Calculations with PBE in the unnamed code are made for one candidate at a time, to find which of 12 crystals of space group R-3m has a density of 9.878 g/cm³ within 0.300 g/cm³. Each candidate is listed below with its mean atomic mass, known in advance.

```
candidate  mean atomic mass (u)
AlO6                         18
Ag3Sb2                      113
SrW                         136
NaB3                         14
In                          115
TaWC2                        97
HgSe2                       120
ZnC2                         30
AgSi                         68
Ge4Sn                        82
Si4S                         29
Y3F2                         61
```

The choice is guided by earlier results for crystals of space group R-3m, in which those with a higher mean atomic mass mostly have a higher density.

The search starts with HgSe2, giving 8.160 g/cm³.

The value lies below the target. The next candidate, SrW, has a higher mean atomic mass (136 u) and yields 9.897 g/cm³.

The target is met by this crystal, so no further candidates are examined.